To find which of 13 crystals of space group Pmn2_1 that contain fluorine reaches a band gap of 3.8 eV within 0.2 eV, calculations with PBEsol in VASP 6.6.1 are made candidate by candidate.

Values of the formation energy for all candidates are available from earlier calculations and appear below.

| candidate | formation energy (eV/atom) |
|---|---|
| Cs3KP2O6F2 | -2.48 |
| AgSbF4 | -1.82 |
| LiSbBr2F2 | -1.76 |
| KAsF4 | -2.29 |
| AgBiF4 | -1.92 |
| Ca3MgOF6 | -3.65 |
| Cs4PF | -0.98 |
| MnNF | -1.01 |
| CsK3P2O6F2 | -2.46 |
| AgAsF4 | -1.59 |
| NaAsF4 | -2.24 |
| AuAsF4 | -1.35 |
| Ca2Cl3F | -2.77 |

Earlier results for crystals of space group Pmn2_1 that contain fluorine show that those with a higher formation energy mostly have a smaller band gap, which guides the choice among these candidates.

Calculated first, Cs3KP2O6F2 gives 4.7 eV.

That is too high, so a crystal with a higher formation energy comes next: NaAsF4, whose formation energy is -2.24 eV/atom. It gives 3.8 eV.

Since this is within the tolerance of the target value, this crystal is the one that was looked for, found after two runs.